### Which of the crystals that contain magnesium has the required formation energy

Our task is to find, among 15 crystals that contain magnesium, a crystal whose formation energy equals -2.56 eV/atom within 0.09 eV/atom. Calculations with PBEsol in VASP are carried out for one candidate at a time.

For each candidate, the mean nearest-neighbour distance has already been calculated. The table gives these values.

| candidate | structure | mean nearest-neighbour distance (Å) |
|---|---|---|
| Mg2InTlI8 | Cmmm | 2.950 |
| MgV2O6 | C2/m | 1.737 |
| Mg3AlGaO6 | R3m | 1.941 |
| Mg2Cd2Te3S | Pmm2 | 2.637 |
| Mg3Al2Si3N8 | Pm | 1.813 |
| MgNi2O4 | I4_1/a | 1.886 |
| MgZn7Cd2Te10 | Pm | 2.648 |
| MgCdTeSe | P4/mmm | 2.877 |
| Mg4SbI2N | I-4m2 | 2.509 |
| Mg6Cd2Se3S5 | P3m1 | 2.483 |
| Mg2In2HgPb | Pm | 3.069 |
| Mg2SeS | R3m | 2.478 |
| YMg2PO2 | I4/mmm | 2.206 |
| MgMn2B2 | Cmmm | 2.035 |
| MgZn3Se4 | R3m | 2.454 |

The choice is guided by a tendency seen in earlier results for crystals that contain magnesium: a larger mean nearest-neighbour distance mostly goes with a higher formation energy.

The first calculation, for Mg6Cd2Se3S5, yields a formation energy of -1.15 eV/atom.

The result exceeds the target. We therefore turn to MgV2O6, whose mean nearest-neighbour distance is smaller at 1.737 Å, and obtain -2.53 eV/atom.

This meets the requirement, and the search is complete after two runs.